The task is to find the pressure at which Ca2TiCrO6 (P4/mmm) has a density of 4.194 g/cm³. A deviation of 0.010 g/cm³ is allowed. Each run uses PET-OMat-S in UPET 0.3.1. The calculations can be done only at 0, 4, 8 and 12 GPa.

The first setting tried is 0 GPa. It yields 4.015 g/cm³. The last result was too low. The next step follows from the fact that pressure raises the density. We therefore try 4 GPa. The run gives 4.106 g/cm³. By a straight line through the last two points, the target lies at about 7.9 GPa. We run at 8 GPa, the nearest setting. This gives 4.193 g/cm³. The tolerance is met. The search took three runs in total.